Search among crystals that contain lead for a given formation energy

Target: a formation energy of -0.489 eV/atom, within 0.090 eV/atom, among 12 crystals that contain lead. Each candidate is calculated in turn with r2SCAN+rVV10 in VASP. Values of volume per atom from earlier calculations are given for each candidate in the table below.

| candidate | structure | volume per atom (Å³) |
|---|---|---|
| MgPbO2 | P4mm | 17.17 |
| CdCuPb2O4 | P4mm | 15.69 |
| SnPbSe3 | R3m | 27.45 |
| MgPbO2 | P4/nmm | 17.69 |
| Pb4As2Te2S5 | R-3m | 26.03 |
| Ba2TiPbO6 | P4mm | 14.30 |
| GePbSe2 | P4mm | 26.25 |
| SnPbF4 | P4/nmm | 15.55 |
| MgPbSe2 | Cm | 26.93 |
| BaPbNCl | Pmm2 | 26.68 |
| Sn3PbO4 | Cm | 17.81 |
| ZrTiPb2O6 | P4/mmm | 13.27 |

Among crystals that contain lead, a larger volume per atom has mostly gone with a higher formation energy in earlier results. The choice is guided by this.

A first calculation, for GePbSe2, gives -0.229 eV/atom. Since the last value exceeds the target, a candidate with a smaller volume per atom is chosen. Pb4As2Te2S5 (26.03 Å³) gives -0.447 eV/atom. This crystal is the one sought, and the search ends.